Calculations with r2SCAN in the unnamed code were performed for one candidate at a time, in order to identify among 11 nickel-doped crystals that contain nitrogen one whose change in volume per atom is 2.011 %, within 0.100 %. Earlier calculations have provided the distance to the site's neighbours for each candidate. These values are given below.

```
candidate  crystal structure                      defect  mean distance to neighbours (Å)
VWN2                    Imm2  Ni-doped, cell of 32 atoms                           2.2271
TiN                rock salt  Ni-doped, cell of 32 atoms                           2.1230
AlN              zinc blende  Ni-doped, cell of 54 atoms                           1.9406
CuPN2                  I-42d  Ni-doped, cell of 32 atoms                           1.8993
Ge3N4                 P6_3/m  Ni-doped, cell of 42 atoms                           1.8627
NbN                  WC type  Ni-doped, cell of 36 atoms                           2.3207
BN                  wurtzite  Ni-doped, cell of 72 atoms                           1.7919
GaN                 wurtzite  Ni-doped, cell of 36 atoms                           1.9445
V2N3                   P-3m1  Ni-doped, cell of 35 atoms                           2.1161
SiN2                    Pa-3  Ni-doped, cell of 48 atoms                           1.9248
WN                   WC type  Ni-doped, cell of 36 atoms                           2.2757
```

Among nickel-doped crystals that contain nitrogen, a larger distance to the site's neighbours has been found in earlier results to go mostly with a smaller change in volume per atom, and the choice of candidates was guided accordingly.

1. First, Ni-doped V2N3 was calculated, yielding a change in volume per atom of 0.136 %.
2. As the value fell short of the target, Ni-doped BN, whose distance to the site's neighbours is smaller at 1.7919 Å, was calculated next and gave 2.054 %.

Since the result corresponds to the target of 2.011 %, this crystal was taken as the one sought.